We are looking among 10 crystals of space group R3m for one with a density of 4.2 g/cm³, give or take 0.1 g/cm³. Each candidate is calculated separately with PET-MAD-S 1.6+D3(BJ) in UPET 0.3.1. Listed below is the known mean atomic mass for each of the candidates.

```
candidate,mean atomic mass (u)
Bi4Te5Se,155.3
AlGa3In3Sb7,102.4
BiSbTe2S,123.6
Cd4HgTe3Se2,119.1
Al2Ga2InAs5,68.3
KNbS3,45.6
GaInSb2,107.0
AlBN2,16.5
AlGa3In3As7,78.9
AlGa3In3P7,57.0
```

The choice follows a trend seen for crystals of space group R3m. Earlier results show that a higher mean atomic mass mostly comes with a higher density.

1. The first calculation, for GaInSb2, gives a density of 5.7 g/cm³.
2. Since that is too high, we choose AlGa3In3P7, with a lower mean atomic mass of 57.0 u, and obtain 4.2 g/cm³.

That is close enough to 4.2 g/cm³. This crystal is the answer, and the search took two runs.